### Target mean nearest-neighbour distance for ThLaRu6B4 (P6/mmm): search over biaxial strain in the (10-10) plane

This search targets a mean nearest-neighbour distance of 2.3266 Å, within 0.0030 Å, for ThLaRu6B4 (P6/mmm), varying the biaxial strain in the (10-10) plane. All runs use PBEsol in the unnamed plane-wave code. Calculations are available only at the following settings: -3, -2, -1 and 0 %.

Starting at 0 %, the calculation returns 2.3328 Å.

It is known that stretching a crystal usually moves its atoms apart. As the value was too high, the search moved to -1 %, and the result was 2.3182 Å. Neither -1 % nor 0 % gives a result within the tolerance of the target value, although the target of 2.3266 Å lies between their results and no setting lies between them. The best available result is 2.3328 Å, at 0 %. By linear interpolation, the target would be reached near -0.4 %.